Selection of a crystal from crystals that contain barium for a set elastic constant C13

The aim was to find which of 8 crystals that contain barium had an elastic constant C13 of 40 GPa, within 1 GPa. The elastic constant C13 was calculated with PBE in SIESTA 5.4.2 for one candidate at a time.

The table below gives the formation energy of every candidate, as known from previous calculations.

| candidate | formation energy (eV/atom) |
|---|---|
| BaInAs (P3m1) | -0.800 |
| BaLi5 (P6/mmm) | -0.007 |
| BaHgSe2 (R-3m) | -1.178 |
| BaSnS2 (R-3m) | -1.332 |
| BaHgO2 (R-3m) | -1.709 |
| Ba2Ag2SeC (P-6m2) | -0.140 |
| Ba4Sr (I4/m) | -0.012 |
| BaHgS2 (R-3m) | -1.222 |

Earlier work on crystals that contain barium had shown a general tendency for a higher formation energy to accompany a lower elastic constant C13, and the search followed this tendency.

For Ba2Ag2SeC, the first candidate, the calculated elastic constant C13 was 25 GPa. To raise the result, a candidate with a lower formation energy was selected, namely BaHgSe2 (-1.178 eV/atom). It gave 20 GPa. The outcome for BaHgSe2 did not follow the rule of thumb, showing that the formation energy was only a partial guide, and the search continued. Being too low, the result led to the choice of BaSnS2, a crystal with a lower formation energy of -1.332 eV/atom, which yielded 37 GPa. The value lay below the target, so the search moved to a lower formation energy. For BaHgO2, with -1.709 eV/atom, the calculation gave 40 GPa. With this result the search was complete, as the crystal met the target.